# Biaxial strain in the (0001) plane as a control on the maximum zone-centre phonon frequency without LO shift of Cd2TeSe (P3m1)

This section traces a search for the biaxial strain in the (0001) plane at which the maximum zone-centre phonon frequency without LO shift of Cd2TeSe (P3m1) equals 160.6 cm⁻¹, within 0.5 cm⁻¹, based on PET-OMat-S calculations performed in UPET. Calculations are available only at the following settings: -3, -1.5, 0, +1.5 and +3 %.

The first run, at 0 %, gives 162.3 cm⁻¹.

The value is too high, but with only one point the direction is unclear. A run at -1.5 % gives 164.8 cm⁻¹.

A straight line through the last two runs reaches the target at about +1.0 %. The nearest available setting is +1.5 %, which gives 160.7 cm⁻¹.

With the result now inside the tolerance, the search ends. It required three runs in all.